This search looks among 15 point defects in crystals that contain nitrogen for a defect formation energy of 1.87 eV within 0.40 eV. Candidates are taken one by one, and each is calculated with r2SCAN+D3(BJ)-ATM in the unnamed plane-wave code. From earlier calculations we already know the outward shift of the neighbours of every candidate, as the following table shows.

| candidate | crystal structure | defect | mean outward shift of neighbours (Å) |
|---|---|---|---|
| AlN | wurtzite | Al vacancy, cell of 35 atoms | 0.2 |
| GaAlN2 | Cm | Ga-on-Al antisite (site 3 of 3), cell of 48 atoms | 0.0 |
| AgCNO | Cmcm | N vacancy, cell of 31 atoms | -0.6 |
| Al3Ga2InN6 | Pm | N-on-Al antisite (site 3 of 3), cell of 24 atoms | 0.1 |
| Sc5InN6 | P2/m | In-on-Sc antisite (site 2 of 3), cell of 24 atoms | 0.0 |
| MgZnSi2N4 | Pc | Mg vacancy, cell of 31 atoms | 0.1 |
| MgGa2GeN4 | I-4 | Ge vacancy, cell of 39 atoms | 0.3 |
| ScGa2N3 | P6_3mc | Ga vacancy (site 1 of 2), cell of 47 atoms | 0.2 |
| NbN | NiAs type | Nb vacancy, cell of 35 atoms | 0.1 |
| Zr3CN | R-3 | C-on-N antisite, cell of 30 atoms | 0.0 |
| YN | P6_3/mmc | N vacancy, cell of 47 atoms | 0.1 |
| ScAl3N4 | Pm-3m | N vacancy (next to 6 Al), cell of 31 atoms | 0.1 |
| Si2GeN4 | Imma | Si vacancy (4-fold site), cell of 27 atoms | 0.3 |
| SiGe4SnN8 | I-4 | Ge vacancy, cell of 27 atoms | 0.1 |
| ScAlN2 | C2/m | N vacancy (next to 2 Al and 4 Sc), cell of 23 atoms | 0.0 |

Earlier results for point defects in crystals that contain nitrogen show that those with a larger outward shift of the neighbours mostly have a higher defect formation energy, and we use this to guide the choice.

We start with the Si vacancy in Si2GeN4, which gives 10.27 eV. The value is too high. The Ga-on-Al antisite in GaAlN2, whose outward shift of the neighbours is smaller at 0.0 Å, comes next and gives 1.96 eV. This matches the target of 1.87 eV within the tolerance, so this crystal is the one we were looking for, found after two runs.